This section determines, by BKS calculations in LAMMPS 22 Jul 2025, the strain along [001] under uniaxial stress for which the volume per atom of SiO2 (I4_1/amd) is 8.20 Å³, within 0.01 Å³. The setting can take only the values -2, -1, 0, +1 and +2 %, and no others are available for calculation.

A first calculation at -2 % gives a value of 8.13 Å³. At this stage the result was too low. It is known that stretching a crystal usually gives it more volume. Accordingly, the search moved to 0 %, where the calculated value was 8.20 Å³. This satisfies the tolerance. In total the search comprised two runs.